The task is to find the biaxial strain in the (100) plane at which Ta3NbO10 (Pm) has a density of 6.845 g/cm³, to within 0.020 g/cm³. The calculations use PET-OMAD-S in UPET. Only 0, +1.5, +3 and +4.5 % can be chosen as settings for a run.

Our first calculation is at +4.5 %. It gives 6.474 g/cm³. So far the result is too low. We know that stretching a crystal usually lowers its density, and this tells us which side to move to. The next setting is +1.5 %, and it gives 6.725 g/cm³. Fitting a straight line through the last two results gives about +0.1 %. The next run is at 0 %, as close as we can get, and it gives 6.853 g/cm³. Since this lies within the tolerance, we stop here.